A target volume per atom of 16.05 Å³, with a tolerance of 0.01 Å³, is set for RuW7 (Im-3m). The required strain along [111] under uniaxial stress is located by calculations with CHGNet 0.3.0 in the chgnet package. The available settings are limited to -1.6, -0.8, 0, +0.8 and +1.6 %.

The initial calculation is performed at +0.8 % and yields 16.02 Å³. Because stretching a crystal usually gives it more volume, and the value so far is too low, the search was moved to +1.6 %. A value of 16.05 Å³ was found. This lies within the tolerance of the target, and the search is stopped here.